We wish to identify which of 9 crystals of space group P4/mmm that contain nickel comes within 0.030 states/eV per atom of a density of states near the Fermi level of 0.461 states/eV per atom. Each candidate is calculated separately in VASP with r2SCAN. Before these calculations were made, the structures were relaxed with PBEsol.

The table below gives the mean atomic mass of each candidate, which is known in advance.

<table>
<tr><th>candidate</th><th>mean atomic mass (u)</th></tr>
<tr><td>NiAg</td><td>83.28</td></tr>
<tr><td>HfNiSi2</td><td>73.34</td></tr>
<tr><td>Al2NiCu</td><td>44.05</td></tr>
<tr><td>Sc2V2NiCu</td><td>52.34</td></tr>
<tr><td>Fe3Co2Ni</td><td>57.35</td></tr>
<tr><td>Mn4Al5Ni</td><td>41.34</td></tr>
<tr><td>FeNi5Pt2</td><td>92.43</td></tr>
<tr><td>NiAgSi4</td><td>46.48</td></tr>
<tr><td>Co2NiIr</td><td>92.19</td></tr>
</table>

For crystals of space group P4/mmm that contain nickel, earlier results suggest a simple rule: where the mean atomic mass is higher, the density of states near the Fermi level is mostly higher as well. We let this rule guide the search.

The first candidate is Co2NiIr, with a calculated density of states near the Fermi level of 0.984 states/eV per atom.

We are above the target, so we look for a lower mean atomic mass. The choice falls on Fe3Co2Ni, with 57.35 u, which gives 0.802 states/eV per atom.

Because this is too high, the next run is for Mn4Al5Ni, a crystal with a lower mean atomic mass (41.34 u). It yields 0.448 states/eV per atom.

The value of 0.448 states/eV per atom for Mn4Al5Ni lies within the tolerance, so no further candidates need to be calculated. The search took three runs.